## Tuning the density of Ge6TeSe5 (Cm) through the share of Se replaced by S

To see where the density of Ge6TeSe5 (Cm) comes to 5.081 g/cm³ within 0.050 g/cm³, I varied the share of Se replaced by S and calculated each case with PBEsol in GPAW. I can't choose the setting freely. The runs can be done at 0, 40, 60, 80 and 100 % and at no other values.

I began with 0 %, which gave 5.882 g/cm³. The value from my first run was too high, and that run had used the last setting available in that direction. That left one side only, so I tried 40 % and got 5.467 g/cm³. A straight line through the last two runs reaches the target at about 77 %. The nearest setting I could use was 80 %, and it gave 5.052 g/cm³. That falls within the tolerance, so I did not need further runs. It took three runs in all.